The task is to find the share of Te replaced by Se at which MoTe2 (single layer) has a lattice parameter a of 3.55 Å, within 0.01 Å. Calculations with PBE in VASP 6.6.1 provide the answer. You can run the calculation only at 0, 33.3, 66.7, 83.3 and 100 %.

At 100 %, the first calculation yields 3.32 Å. The first value is too low, and the setting behind it already lies at the edge of the range. The remaining candidates all lie on one side, and 83.3 % comes next. It yields 3.36 Å. Drawing a straight line through the last two results puts the target near 4 %. The run at 0 %, the nearest setting, gives 3.55 Å. That meets the target within the tolerance. The search ends here, after three runs.